# Search for the pressure that gives LuYZrTa (Pmm2) the wanted density

Using SevenNet 0.13.0 with SevenNet-l3i5, a series of runs for LuYZrTa (Pmm2) was made to locate the pressure that gives a density of 9.747 g/cm³ to within 0.040 g/cm³. Runs are restricted to 0, 2, 4 and 8 GPa.

At 0 GPa, the initial value is 8.969 g/cm³. So far the result is too low, and pressure raises the density. The search therefore moves to 4 GPa, where the value is 9.378 g/cm³. A linear estimate from the last two points puts the target near 7.6 GPa, so the next run is at 8 GPa, the closest available setting. It yields 9.750 g/cm³. Since this is within the tolerance, no further runs are needed, and the search is complete after three runs.